# Finding the biaxial strain in the (001) plane that gives BaS (rock salt) a target density

Question: at which biaxial strain in the (001) plane does the density of BaS (rock salt) reach 4.25 g/cm³, within 0.01 g/cm³? Calculations with PBE+D3 in SIESTA 5.4.2 answer it. Settings are limited to -1, -0.5, 0, +0.5 and +1 %.

First run at 0 %: 4.28 g/cm³. The value so far is too high. Since stretching a crystal usually lowers its density, the next run uses +0.5 %, which gives 4.25 g/cm³. That is close enough to the target of 4.25 g/cm³, and the search stops after two runs.